We search 10 crystals that contain bromine for one with a band gap of 7.04 eV, give or take 0.10 eV, running HSE06 in Quantum ESPRESSO for one candidate at a time. The structures come from an earlier relaxation with r2SCAN+D3(BJ), a different method from the one used here. For guidance we list the known mean atomic mass of each candidate:

| candidate | structure | mean atomic mass (u) |
|---|---|---|
| ZrBr4 | P2/c | 82.2 |
| Be2BrCl3 | Cm | 34.0 |
| TiBr4 | C2/c | 73.5 |
| BeBr2 | Ibam | 56.3 |
| ZrHfBr8 | P2 | 90.9 |
| BeBrCl | Ima2 | 41.5 |
| SiBr4 | P2_1/c | 69.5 |
| HfBr4 | P2/c | 99.6 |
| SiBr3 | C2/m | 66.9 |
| Be2Br3Cl | Cm | 48.9 |

The choice follows a trend from earlier results: in crystals that contain bromine, the mean atomic mass and band gap mostly move in opposite directions, so a higher mean atomic mass points to a smaller band gap. We start with ZrHfBr8 and get 3.82 eV. The result lies below the target. Next is Be2Br3Cl, whose mean atomic mass is lower (48.9 u), and it yields 6.67 eV. From the last two results, a straight line places the target at a mean atomic mass of about 43.4 u. BeBrCl, with 41.5 u, lies closest and yields 6.98 eV. That settles it. This crystal is the one sought, found after three runs.